The question is which biaxial strain in the (111) plane gives BP (zinc blende) a density of 3.17 g/cm³, allowing a deviation of 0.01 g/cm³. I answer it with Quantum ESPRESSO 7.5, at the PBEsol level. I can only run calculations at the following settings: -4.5, -3, -1.5 and 0 %.

The run at 0 % comes first and gives 3.00 g/cm³.

I next try -3 %, because the current value is too low and stretching a crystal usually lowers its density. The run gives 3.17 g/cm³.

This result lies close enough to 3.17 g/cm³, and the search ends after two runs.